The question is which of 10 sheets that contain hafnium has a band gap of 0.64 eV, to within 0.03 eV. Candidates are calculated one after the other with PBE+D3(BJ) in VASP. The starting point is the mean nearest-neighbour distance of each candidate, taken from earlier calculations. The table lists them.

```
candidate                      form  mean nearest-neighbour distance (Å)
HfPt3Se8               single layer                                 2.54
ZrHf4Se10              single layer                                 2.67
HfPtSe4                single layer                                 2.57
ZrHfTeS3                   2 layers                                 2.59
Hf3TaSe7S              single layer                                 2.59
ZrHfVTe6                   2 layers                                 2.80
Hf2TeSe3                   2 layers                                 2.70
HfPtS4                     2 layers                                 2.43
HfTeSe      turned 180°, Te over Te                                 2.74
HfSn3Se4S4                 2 layers                                 2.62
```

For sheets that contain hafnium, the band gap has mostly decreased as the mean nearest-neighbour distance increased in earlier results. The choice of the next candidate follows this pattern.

The calculation begins with ZrHfVTe6 and yields 0.00 eV.

Since the result is too low, a candidate with a smaller mean nearest-neighbour distance is chosen. HfSn3Se4S4 has a mean nearest-neighbour distance of 2.62 Å and gives 0.29 eV.

Too low a value calls for a smaller mean nearest-neighbour distance. The candidate HfPt3Se8, with 2.54 Å, is calculated next and gives 0.64 eV.

It meets the target of 0.64 eV within the tolerance. The search ends after three runs.